# MgSiSnO5 (Amm2): mean nearest-neighbour distance against strain along [001] under uniaxial stress

Which strain along [001] under uniaxial stress brings the mean nearest-neighbour distance of MgSiSnO5 (Amm2) to 1.867 Å, within 0.001 Å? r2SCAN calculations in VASP 6.6.1 give the answer. Runs are possible only at 0, +0.8, +1.6 and +2.4 %.

The first run, at 0 %, gives 1.864 Å. Because stretching a crystal usually moves its atoms apart, a value that is too low points to +1.6 % as the next setting. It gives 1.871 Å. Drawing a straight line through the last two results puts the target near +0.69 %. The closest available setting is +0.8 %, which gives 1.867 Å. The result is within tolerance, which ends the search after three runs.

The runs described above are listed below in the order they were made.

```
strain (%)	mean nearest-neighbour distance (Å)
0	1.864
1.6	1.871
0.8	1.867
```